Calculations with PBE+D3(BJ), performed in VASP 6.6.1, are used to locate the share of Se replaced by Te at which Ta2Se3S (P3m1) has a mean nearest-neighbour distance of 2.686 Å, within 0.007 Å. Within this study, a crystal can be computed at 0, 33.3, 66.7 and 100 % only.

Starting at 0 % gives a value of 2.553 Å. With the extreme setting of the first run giving too low a result, every remaining candidate lay on a single side of it. Of these, 66.7 % was tried next, and the calculation returned 2.619 Å.

Since the value is approaching the target but has not reached it, the following run is at 100 %. It returns 2.685 Å. That is close enough to the target of 2.686 Å, so the search stops after three runs.